Goal: among 10 crystals of three elements, find one whose effective hole mass is 0.141 mₑ within 0.030 mₑ. Method: PBEsol calculations in PySCF 2.15.1, one candidate after another. All structures had first been relaxed with r2SCAN. The properties were then calculated with another method. The following table gives the band gap of the candidates, taken from earlier calculations.

\begin{tabular}{lrr}
\hline
candidate & structure & band gap (eV) \\
\hline
GaB3N4 & P-43m & 3.64 \\
K3MoI6 & Fm-3m & 1.24 \\
TaRuBi & half-Heusler & 0.51 \\
KIrS2 & P-3m1 & 1.14 \\
TaRuAs & half-Heusler & 0.47 \\
Y5GaN6 & P-6m2 & 0.98 \\
LiSbS2 & P3m1 & 0.56 \\
B3AsP2 & P3m1 & 0.99 \\
TaRuP & half-Heusler & 0.52 \\
Cd5Se4S & R3m & 0.41 \\
\hline
\end{tabular}

The choice is guided by earlier results for crystals of three elements. In these, the crystals with a larger band gap mostly also have a larger effective hole mass.

The first calculation is for GaB3N4 and gives 0.668 mₑ.

The result is above the target. The next choice is a crystal with a smaller band gap: K3MoI6, at 1.24 eV. It gives 1.987 mₑ.

K3MoI6 gives a result further from the target, although the rule of thumb suggested otherwise. Other factors besides the band gap play a role. The search continues. To lower the result, we choose a smaller band gap. The candidate Cd5Se4S (0.41 eV) gives 0.137 mₑ.

This result is within the tolerance, so this is the crystal being sought.